There are 9 crystals that contain indium to choose from, and the one wanted has a band gap of 0.649 eV, to within 0.070 eV. Its band gap is found by calculations with PBEsol+D3 in SIESTA, done for one candidate after another. A separate method, r2SCAN, was used to relax the crystal structures before these calculations were made.

For every candidate, the mean atomic mass is already available, as shown below.

\begin{tabular}{lrr}
\hline
candidate & structure & mean atomic mass (u) \\
\hline
Ga3InN4 & R3m & 47.50 \\
RbKInCuCl6 & F-43m & 51.56 \\
Al2Ga3InN6 & R3 & 38.50 \\
InSiCN & P3m1 & 42.23 \\
In2O3 & R-3c & 55.53 \\
AlGa6InN8 & P1 & 42.01 \\
In5SbP2N2 & R3m & 78.58 \\
AlIn4P4N & R3m & 62.42 \\
Ba3In2O6 & I4/mmm & 67.06 \\
\hline
\end{tabular}

Among crystals that contain indium, the band gap has mostly been found to decrease as the mean atomic mass becomes higher in earlier results, so this helped decide which candidate to try next.

RbKInCuCl6 is calculated first, with a result of 0.000 eV.

This is too low, so the next candidate has a lower mean atomic mass: AlGa6InN8, with 42.01 u. It gives 1.732 eV.

The last two results give a straight line. The target lies at a mean atomic mass of about 47.98 u. Of the candidates left, Ga3InN4 is closest (47.50 u). It gives 0.622 eV.

Since this lies within the tolerance, this crystal is the one being searched for.